The aim is to find the biaxial strain in the (100) plane at which the mean nearest-neighbour distance of Al2Ga4P3N3 (Cm) reaches 2.064 Å, within 0.001 Å. This is determined by calculations with MACE-MPA-0 in MACE. The admissible settings for a run are limited to -4.5, -3, -1.5 and 0 %.

A first calculation at 0 % gives a value of 2.079 Å. At this stage the result was too high. It is known that stretching a crystal usually moves its atoms apart. Accordingly, the search moved to -1.5 %, where the calculated value was 2.072 Å. The straight line through the two most recent points crosses the target at about -3.2 %. A run at -3 %, the nearest available setting, gives 2.063 Å. This result lies within the tolerance, and the search ended.

All calculations described above are summarized below in chronological order.

| strain (%) | mean nearest-neighbour distance (Å) |
|---|---|
| 0 | 2.079 |
| -1.5 | 2.072 |
| -3 | 2.063 |